# Adjustment of the biaxial strain in the (111) plane to reach a chosen band gap for Ge3N4 (I-43d)

Target: a band gap of 2.089 eV for Ge3N4 (I-43d), within 0.020 eV. The setting varied is biaxial strain in the (111) plane, and each run is carried out with PBEsol in VASP. Only the settings -1.5, -0.75, 0 and +0.75 % are available for runs in this workflow.

The first run, at +0.75 %, gives 1.699 eV. With the first run at the limit of the range giving too low a value, the remaining settings all lie on one side of it. Of these, 0 % is taken next. The result is 1.891 eV. A straight line through the last two runs reaches the target at about -0.77 %. The nearest available setting is -0.75 %, which gives 1.992 eV. Drawing a straight line through the two most recent points suggests about -1.47 %. The closest setting that can be used is -1.5 %, yielding 2.080 eV. This lies within the tolerance, so the search ends.